At which biaxial strain in the (010) plane does the in-plane stress of Ag2PdO2 (Immm) reach 2.19 GPa, within 0.30 GPa? Calculations with PET-MAD-S 1.6 in UPET answer this. The choice is limited to -2, -1, +1 and +2 %, since runs are possible only there.

At +1 %, the first run gives 1.14 GPa.
So far the result is too low, and more stretching needs more tensile stress. The search therefore continues with +2 %, giving 2.20 GPa.
The search therefore ends, since the result is within the tolerance.